## Maximum zone-centre phonon frequency without LO shift among crystals that contain tellurium

Target: a maximum zone-centre phonon frequency without LO shift of 422.00 cm⁻¹, within 30.00 cm⁻¹. Candidates: 13 crystals that contain tellurium. Method: PET-OMat-S in UPET, one calculation at a time.

For each candidate the mean atomic mass is available in advance:

```
candidate,structure,mean atomic mass (u)
Ga2TeN,R-3m,70.3
K2Hg3Ge2Te8,C2,123.1
Ga2In6Te7S,Amm2,109.6
Na3CaYTe4,P-43m,78.7
W2TeO9,P4/mmm,53.3
LuTlTe2,R-3m,158.6
TeSeO6,Pmma,37.8
Mn2TeS,R-3m,67.4
Ge2Sb2Te4Se,Cm,108.7
K5AgTe3,P-62m,76.2
VPdTe2S2,P2/m,79.4
Li2InPTe,P4/mmm,57.5
Ta3Te4,C2/m,150.5
```

The choice rests on earlier results for crystals that contain tellurium. In these, the maximum zone-centre phonon frequency without LO shift mostly falls as the mean atomic mass rises. The search begins with Na3CaYTe4, whose maximum zone-centre phonon frequency without LO shift is 216.68 cm⁻¹. Too low. Next comes a crystal with a lower mean atomic mass, W2TeO9 (53.3 u). Result: 951.14 cm⁻¹. From the last two results, a straight line gives a mean atomic mass of about 71.6 u. The candidate Ga2TeN, at 70.3 u, is nearest. It gives 218.52 cm⁻¹. Linear estimate from the last two results: a mean atomic mass of about 65.6 u. The nearest remaining candidate is Mn2TeS (67.4 u). Result: 233.11 cm⁻¹. Since the result is too low, the next candidate has a lower mean atomic mass. This is Li2InPTe, with 57.5 u. Its result: 432.40 cm⁻¹. The result is within the tolerance. The search ends with this crystal.